Which biaxial strain in the (11-20) plane gives GaN (wurtzite) a minimum direct gap of 1.761 eV, within 0.020 eV? Runs with PBE in VASP 6.6.1 are carried out until this is settled. Only the settings -3, -1.5, 0, +1.5 and +3 % can be used in the calculations.

The run at 0 % serves as a starting point and gives 1.712 eV.

This lies below the target. A second run at +3 % is needed to establish the direction, and it gives 1.192 eV.

This is further from the target than before. A run on the opposite side, at -1.5 %, yields 1.819 eV.

The search ends without a setting that meets the tolerance. Between the neighbouring settings -1.5 % and 0 % the result passes the target of 1.761 eV, yet both results lie outside the tolerance. The best available is 0 %, which gives 1.712 eV, and a straight-line estimate puts the target at about -0.7 %.